Task: find which of 12 films with (110) faces has a work function of 4.32 eV within 0.05 eV, calculating the work function with PBEsol in GPAW for one candidate at a time. Known mean nearest-neighbour distances of the candidates, from earlier calculations:

| candidate | crystal structure | film | mean nearest-neighbour distance (Å) |
|---|---|---|---|
| Al2CoAg(110) | P4mm | 9.0 Å | 2.4732 |
| WMoSi4(110) | C2/m | 5.9 Å | 2.5229 |
| AlGaNiRu(110) | P4mm | 6.3 Å | 2.4927 |
| ScTaGa2As2(110) | F222 | 6.6 Å | 2.5885 |
| NiCu3(110) | Pmmm | 4.1 Å | 2.4353 |
| LiZn(110) | CsCl type | 17.2 Å | 2.6486 |
| ScAg(110) | – | 10 Å, Sc at the surface | 2.8292 |
| MnRh(110) | CsCl type | 10.6 Å | 2.5459 |
| CuSn4(110) | Ccce | 11.1 Å | 2.6561 |
| TiAlCoRh(110) | P4mm | 8.5 Å | 2.4633 |
| AlCo(110) | CsCl type | 12.0 Å | 2.4220 |
| Mo(110) | bcc | 4.4 Å | 2.5360 |

In earlier results for films with (110) faces, mean nearest-neighbour distances and work functions mostly move in opposite directions, a larger mean nearest-neighbour distance going with a smaller work function. This guides the choice.

First: MnRh(110), giving 4.66 eV. Too high, hence LiZn(110), with mean nearest-neighbour distance 2.6486 Å, which is larger. It gives 3.41 eV. A straight line through the last two results puts the target at a mean nearest-neighbour distance of about 2.5738 Å. Nearest among those left is ScTaGa2As2(110) (2.5885 Å), which gives 4.24 eV. The search closes without a find. Between 2.5459 Å and 2.5885 Å, where the results and the guiding rule put the mean nearest-neighbour distance of the wanted crystal, there is no untried candidate. Of all results, the one for ScTaGa2As2(110) came closest, at 4.24 eV.